We run VASP 6.6.1 with PBE at several values of the biaxial strain in the (001) plane until the mean nearest-neighbour distance of MoSiGe (I4mm) lies within 0.0020 Å of 2.6277 Å. The setup permits runs at 0, +1, +2 and +3 %. No intermediate or further settings enter the calculation.

The first run, at 0 %, gives 2.6371 Å. The value from the first run is too high. That run used an extreme setting, so the search moves to the one side left open and tries +2 %. The result is 2.6307 Å.

A straight line through the two latest runs points to about +2.9 %. The closest available setting, +3 %, returns 2.6231 Å. The target of 2.6277 Å lies between the results for the neighbouring settings +2 % and +3 %, but neither result falls within the tolerance. The closest is +2 % with 2.6307 Å. A straight line between the two results reaches the target at about +2.4 %.